## Which strain along [110] under uniaxial stress yields the wanted band gap in MgO (rock salt)

Which strain along [110] under uniaxial stress gives MgO (rock salt) a band gap of 6.95 eV? A deviation of up to 0.01 eV is accepted. The band gap is calculated with G0W0@PBE in ABINIT. All crystal structures had been relaxed with PBE before these calculations. The available settings are -1.5, -0.75, 0, +0.75 and +1.5 %. No others can be computed.

The first run, at +0.75 %, gives 6.80 eV. That is too low. One run does not show which way to go, so we try −0.75 %. This gives 6.93 eV. That is closer, yet still short of the target. So we continue to −1.5 % and get 6.96 eV. Close enough to the target of 6.95 eV. The search ends after three runs.